Searching among crystals of two elements for a crystal with a chosen mean nearest-neighbour distance

Which of 10 crystals of two elements has a mean nearest-neighbour distance of 2.0396 Å, to within 0.0400 Å? The mean nearest-neighbour distance is calculated for one candidate after another with PBE in SIESTA 5.4.2. The mean atomic mass is already known for each candidate and is listed below.

| candidate | structure | mean atomic mass (u) |
|---|---|---|
| TiMo | CsCl type | 72 |
| CuO | rock salt | 40 |
| TiPt | CsCl type | 121 |
| AgSn2 | P6/mmm | 115 |
| Al2Ru | I4/mmm | 52 |
| Al4Ni3 | C2/m | 41 |
| Li2O | antifluorite | 10 |
| NbCo2 | cubic Laves | 70 |
| InAg | WC type | 111 |
| SiGe | zinc blende | 50 |

For crystals of two elements, earlier results indicate that mean nearest-neighbour distance is mostly larger where mean atomic mass is higher. The search uses this to pick candidates. For the first candidate, SiGe, the mean nearest-neighbour distance comes out at 2.4404 Å. Since the result is above the target, CuO is chosen next for its lower mean atomic mass of 40 u. Its result is 2.1233 Å. Since the result is too high, Li2O is chosen next for its lower mean atomic mass of 10 u, and it gives 2.0297 Å. With this result the crystal that was looked for has been found.